Among 11 crystals that contain aluminium, the target is a minimum direct gap of 2.49 eV to within 0.20 eV. Calculations use r2SCAN in VASP 6.6.1 and treat one candidate at a time. The structures had been relaxed with PBE before these calculations. The following table gives the known mean atomic mass of every candidate.

| candidate | structure | mean atomic mass (u) |
|---|---|---|
| Al2SiO5 | Cmcm | 20.3 |
| YAlO3 | cubic perovskite | 32.8 |
| Sc4AlN5 | R-3m | 27.7 |
| Al4Ga4P7N | Cm | 38.6 |
| Al3BN4 | Pm | 18.5 |
| AlGa4AsN6 | P3m1 | 38.7 |
| YAl4BN6 | P3m1 | 24.3 |
| YAl3N4 | Cmmm | 28.2 |
| MgAl2SnO6 | R32 | 29.3 |
| YAl2GaN4 | Cmmm | 33.6 |
| Al2CS | P3m1 | 24.5 |

The search draws on a trend seen earlier for crystals that contain aluminium: a higher mean atomic mass mostly comes with a smaller minimum direct gap. The first candidate is MgAl2SnO6, with a minimum direct gap of 2.05 eV. That is too low, so a crystal with a lower mean atomic mass comes next: YAl3N4, with a mean atomic mass of 28.2 u. It gives 2.26 eV. To bring the value up, Sc4AlN5 is chosen for its lower mean atomic mass of 27.7 u. It yields 1.75 eV. Contrary to the rule of thumb, Sc4AlN5 lies further from the target than the previous candidate. The mean atomic mass evidently does not decide the outcome alone, and the search goes on. Since the value is below the target, the next candidate has a lower mean atomic mass: Al2CS at 24.5 u, giving 2.63 eV. Result: Al2CS, with 2.63 eV, meets the target of 2.49 eV.